The task is to find the biaxial strain in its plane at which Pt2Se3S (single layer) has a minimum direct gap of 1.26 eV, to within 0.02 eV. The calculations use PBEsol in GPAW. These calculations start from structures that had already been relaxed with PBE. Only the following settings are available for runs: 0, +1.2, +2.4 and +4.8 %.

The run at 0 % comes first and gives 1.49 eV. The result at the extreme setting exceeds the target, which leaves settings on a single side. Of these, +2.4 % is the next to run, and it returns 1.25 eV. Since this is within the tolerance, the search is finished after two runs.